Screening crystals of space group P2 that contain tin by volume per atom

Which of 9 crystals of space group P2 that contain tin has a volume per atom of 23.88 Å³, within 0.60 Å³? We calculate the volume per atom with PBEsol in the unnamed plane-wave code, one candidate at a time.

We already know the mean atomic mass of every candidate, as the table shows.

| candidate | mean atomic mass (u) |
|---|---|
| TiSi3Sn2O12 | 31 |
| GaSn2 | 102 |
| Sn2Pb | 148 |
| GeSn7Sb4 | 116 |
| Na6WSnO8 | 36 |
| Hf3SnO8 | 65 |
| SiSn2PbO8 | 50 |
| Ge5Sn3Sb4 | 101 |
| Cu5Au5Sn2 | 128 |

The choice follows a trend seen in earlier results for crystals of space group P2 that contain tin. Those with a higher mean atomic mass mostly have a larger volume per atom.

1. Our first choice, TiSi3Sn2O12, yields 15.10 Å³.
2. We need a higher value, so we choose Ge5Sn3Sb4, with a higher mean atomic mass of 101 u. Its result is 23.78 Å³.

With this crystal the search is complete after two runs, since it is the one we are looking for.